Target: an elastic constant C13 of 193.6 GPa, within 4.0 GPa. Candidates: 15 crystals of space group P4/nmm. Each is calculated with PBEsol in the unnamed plane-wave code, one at a time. Earlier calculations provide the mean nearest-neighbour distance for all candidates. They are listed here.

| candidate | mean nearest-neighbour distance (Å) |
|---|---|
| TiVSi | 2.4558 |
| ThAl2Au2 | 2.6810 |
| WSiGe | 2.5962 |
| VSiGe | 2.5759 |
| LaAgSb2 | 3.0042 |
| HfTiSi | 2.6703 |
| NaMgSb | 2.9779 |
| TiRuGe | 2.5796 |
| NbWC | 2.0940 |
| ThSeO | 2.6224 |
| HfTiN2 | 2.0969 |
| ZrCoGe2 | 2.5347 |
| LaAuSb2 | 3.0100 |
| KAgTe | 3.0803 |
| BaMgGa | 3.0724 |

Earlier results for crystals of space group P4/nmm show that those with a larger mean nearest-neighbour distance mostly have a lower elastic constant C13. This guides the choice.

A first calculation on ThSeO gives 96.4 GPa. Too low. Next is NbWC, whose mean nearest-neighbour distance is smaller at 2.0940 Å. The result is 193.3 GPa. This crystal matches the target. No further candidates are needed.